The question is at which share of Te replaced by Se the density of TiSn3Te4S4 (R3m) reaches 4.926 g/cm³, within 0.020 g/cm³. Calculations with PBEsol in VASP provide the answer. Calculations are available only at 0, 25, 50, 75 and 100 %, so the search is confined to these settings.

At 25 %, the initial run yields 5.143 g/cm³. The value is too high, but the direction of the required change is not yet known. A calculation at 50 % gives 5.070 g/cm³. From the last two runs, a linear estimate puts the target at roughly 99 %. The closest setting that can be used is 100 %, where the value is 4.922 g/cm³. This meets the target: at 100 % the value is 4.922 g/cm³, reached after three runs.